The aim is to find the pressure at which MgO (rock salt) has a band gap of 4.914 eV, to within 0.010 eV. Calculations were carried out with PBEsol in VASP. Results can be obtained at 0, 1.5, 3 and 4.5 GPa, but not at intermediate or further settings.

The first run, at 1.5 GPa, gives 4.739 eV. The value is too low. To establish which way to move, a further run is made at 0 GPa, with the result 4.650 eV. From a linear estimate based on the last two runs, about 4.4 GPa is expected to give the target. The calculation is therefore run at 4.5 GPa and returns 4.909 eV. This value meets the target within the tolerance, and the search is therefore complete.